This search looks for the pressure at which the shortest interatomic distance of CoSi2 (Fm-3m) hits 2.288 Å to within 0.003 Å, using r2SCAN as implemented in the unnamed code. Runs are possible only at -2, -1, 0, 1.8, 4.2, 9, 18, 30 and 45 GPa.

At 0 GPa the result is 2.301 Å. The current result is too high. It helps to recall that pressure usually brings the atoms closer together. Following that, we moved to 1.8 GPa, with a result of 2.294 Å. Drawing a straight line through the last two points puts the target near 3.3 GPa. So we go to 4.2 GPa, which gives 2.286 Å. The result lies within the tolerance, and we stop the search at this point.